Calculations with PBEsol in GPAW are used to find at which pressure the lattice parameter b of SiC (Pnnm) comes to 5.5088 Å, within 0.0060 Å. Runs could be performed at 0, 4, 8, 12 and 16 GPa and at no other settings.

The first run, at 0 GPa, gives 5.5517 Å. Here the value was too high, and pressure usually shortens the lattice parameters. The next setting chosen on that basis was 4 GPa, giving 5.5204 Å. Further along, at 8 GPa, the value becomes 5.4915 Å, the previous step having been too short. Between 4 GPa and 8 GPa, which are neighbours among the available settings, the target of 5.5088 Å is crossed, yet both results miss the tolerance. Of these, 4 GPa comes closest at 5.5204 Å. Linear interpolation places the target near 5.6 GPa.